**Maximum zone-centre phonon frequency without LO shift of TiO2 (I4_1/amd) as a function of pressure**

The aim is the pressure giving TiO2 (I4_1/amd) a maximum zone-centre phonon frequency without LO shift of 630.0 cm⁻¹, within 0.9 cm⁻¹, found by PET-OMAD-S calculations in UPET. The computed data cover only the settings 0, 1.5, 3 and 4.5 GPa.

Initially, at 0 GPa, the value is 612.1 cm⁻¹. With the first run at the end of the range already too low, the remaining candidates lie on one side. Of these, 3 GPa comes next and gives 624.4 cm⁻¹. A linear estimate places the target at about 4.4 GPa. The run at the nearest setting, 4.5 GPa, yields 630.1 cm⁻¹. The result matches the target of 630.0 cm⁻¹ within the tolerance, so the search ends after three runs.